Question: at what strain along [100] under uniaxial stress does the volume per atom of Si3GeO8 (P2/m) reach 8.514 Å³, within 0.009 Å³? I answered this with PBE calculations in GPAW 26.7.0. Only -3.6, -2.4, -1.2 and 0 % can be run, and nothing in between.

Starting at 0 % gives 8.531 Å³. The last value is too high, and stretching a crystal usually gives it more volume. The next setting is therefore -1.2 %, with a result of 8.485 Å³. Result: no match. The neighbouring settings -1.2 % and 0 % straddle 8.514 Å³, and neither is within the tolerance. 0 % is nearest, at 8.531 Å³, and a linear estimate between them places the target at about -0.4 %.